This search goes through 11 films with (110) faces that contain tellurium, calculating the electron affinity of each in turn with r2SCAN in VASP, until one reaches 2.86 eV within 0.06 eV. Prior to these calculations, PBEsol was used to relax the structures.

Earlier calculations give the band gap of each candidate:

```
candidate          crystal structure                     film  band gap (eV)
SiTe2(110)                     I-42d                   20.0 Å            1.1
Ti3Sn3Te2S10(110)                  –   8 Å, Te at the surface            0.3
PtSnTe4(110)                       –  11 Å, Pt at the surface            0.2
SnPbTe2(110)                       –  10 Å, Sn at the surface            0.3
CaTe(110)                  rock salt                   20.0 Å            1.6
PbTe(110)                  rock salt                   11.5 Å            0.5
Hg2TeSe(110)                       –   9 Å, Te at the surface            0.7
GaCuTe2(110)                   I-42d                    4.2 Å            1.4
GeSnTe2(110)                  P4/mmm                    6.1 Å            0.3
CaCdTe2(110)                       –   9 Å, Cd at the surface            0.4
Pb5TeSe4(110)                   C2/m                    8.2 Å            1.2
```

The choice is guided by earlier results for films with (110) faces that contain tellurium: where the band gap is larger, the electron affinity is mostly smaller.

For GeSnTe2(110), the first candidate, the electron affinity is 3.57 eV. Above target, so the search moves to a larger band gap: Hg2TeSe(110) at 0.7 eV gives 4.25 eV. Against expectation, Hg2TeSe(110) lands further from the target. Clearly band gap alone does not decide, and the search continues. With the value too high, CaTe(110) is tried next for its larger band gap of 1.6 eV. Result: 2.84 eV. That matches the target of 2.86 eV, so this is the crystal the search was looking for. Total: three runs.